The aim is to find the biaxial strain in the (100) plane at which Ti2NiWSi4 (Pm) has a density of 6.936 g/cm³ within 0.007 g/cm³, using PBEsol calculations in VASP. Runs are available only at -3, -2, -1 and 0 %.

The first run, at -1 %, gives 6.881 g/cm³.

The last result is too low. Given that stretching a crystal usually lowers its density, the search continues with -2 %. The result there is 6.931 g/cm³.

This is within the tolerance, and the search ends.